Target: a density of 5.5 g/cm³, within 0.3 g/cm³, among 12 crystals of space group Immm. Candidates are run one by one with r2SCAN in VASP.

The table gives the known mean atomic mass for every candidate.

| candidate | mean atomic mass (u) |
|---|---|
| Pd2Pt4Si2Ge | 125 |
| Y2AlSi2 | 52 |
| YSc2In2N5 | 48 |
| MgCd2S3 | 58 |
| Al2Ni | 38 |
| TiW3Si8 | 69 |
| Sn3TeSe2 | 107 |
| CuAu3Sn2 | 149 |
| Ge2SnTe3 | 108 |
| LaCr2B6 | 34 |
| CoNi4Si10 | 38 |
| GaO | 43 |

Among crystals of space group Immm, a higher mean atomic mass has mostly gone with a higher density in earlier results, and the choice follows this. For Al2Ni, the first candidate, the result is 4.8 g/cm³. To bring the value up, YSc2In2N5 follows, whose mean atomic mass of 48 u is higher. Result: 6.3 g/cm³. On a straight line through the last two points, the target lies near a mean atomic mass of 43 u. GaO (43 u) is nearest and yields 5.3 g/cm³. With this result the search is complete: this crystal meets 5.5 g/cm³.